The task: among 14 films with (001) faces, find a crystal with a work function of 3.6 eV, within 0.1 eV. GPAW with PBEsol calculates one candidate after another.

The following table collects the mean nearest-neighbour distance of the candidates, as earlier calculations give it.

\begin{tabular}{lrrr}
\hline
candidate & crystal structure & film & mean nearest-neighbour distance (Å) \\
\hline
ZrHfNi2(001) & – & 8 Å, Zr at the surface & 2.5492 \\
W3Si4Ge2(001) & C2/m & 13.5 Å & 2.5608 \\
KVSe2(001) & C2/c & 10.4 Å & 2.5432 \\
Ta2NbGe6(001) & C222 & 13.5 Å & 2.6085 \\
MnGa(001) & P2\_13 & 4.7 Å & 2.4537 \\
SnPbBi2(001) & – & 13 Å, Sn at the surface & 3.0358 \\
Ti2Mo5(001) & – & 11 Å, Ti at the surface & 2.6746 \\
CoGe(001) & P2\_13 & 9.2 Å & 2.3422 \\
SrPtSi(001) & P2\_13 & 9.7 Å & 2.5691 \\
Co2Ru(001) & C2/m & 11.4 Å & 2.4441 \\
MoSi2(001) & I4/mmm & 11.7 Å & 2.5453 \\
Ta3Pt2Si2Ge2(001) & – & 13 Å, Pt at the surface & 2.6144 \\
Nb(001) & bcc & 19.6 Å & 2.7893 \\
V4GaS8(001) & F-43m & 9.6 Å & 2.2738 \\
\hline
\end{tabular}

The choice follows a trend from earlier results for films with (001) faces: those with a larger mean nearest-neighbour distance mostly have a smaller work function.

The first candidate, V4GaS8(001), gives 5.3 eV. This is too high, so the next candidate has a larger mean nearest-neighbour distance: Nb(001), with 2.7893 Å. It gives 3.7 eV. So the search ends here, with the crystal it looks for.